**Tuning the density of Si3Sn (R3m) by biaxial strain in the (0001) plane**

Using tblite 0.8.0 with GFN1-xTB, runs at several values of the biaxial strain in the (0001) plane are made until the density of Si3Sn (R3m) is within 0.010 g/cm³ of 3.421 g/cm³. Runs are available only at the following settings: 0, +1.5, +3 and +4.5 %.

A first run at +3 % yields 3.344 g/cm³.

Going to +1.5 % is the natural next step, because the value is too low and stretching a crystal usually lowers its density. The run at +1.5 % gives 3.420 g/cm³.

That is within the tolerance of the target, so the search ends after two runs in total.